The aim is to find, among 10 crystals of four elements, a crystal whose volume per atom is 22.256 Å³ to within 0.500 Å³. Each candidate is calculated in turn with PBEsol+U using VASP.

For all candidates the mean atomic mass is known in advance, as shown in the following table.

```
candidate    structure  mean atomic mass (u)
Cu2ZnSnSe4       I-42m                  78.4
CdCu2SnO4         C2/m                  52.8
TiAlBi2O6       P4/mmm                  58.9
BaHfAl2O6          R32                  46.6
ZnSnAsP     I2_12_12_1                  72.5
AlCuAsCl           R3m                  50.2
HfSi2GeO8         Immm                  36.3
ZrHfSi2O8         Immm                  37.8
Cu2ZnSnSe4         I-4                  78.4
HfSi2SnO8         Immm                  40.1
```

Among crystals of four elements, earlier results indicate that a higher mean atomic mass usually goes with a larger volume per atom. That trend is used to guide the search.

For the first candidate, AlCuAsCl, the calculated volume per atom is 21.288 Å³. The value falls short, so the next choice is CdCu2SnO4, whose mean atomic mass of 52.8 u is higher. Its result is 13.824 Å³. The result for CdCu2SnO4 moved away from the target, against the rule of thumb, so the mean atomic mass is evidently not all that matters. The search continues regardless. As the result lies below the target, the search continues with Cu2ZnSnSe4 (I-42m), where the mean atomic mass is higher at 78.4 u, and obtains 22.562 Å³. This is the crystal we were looking for, so the search stops here.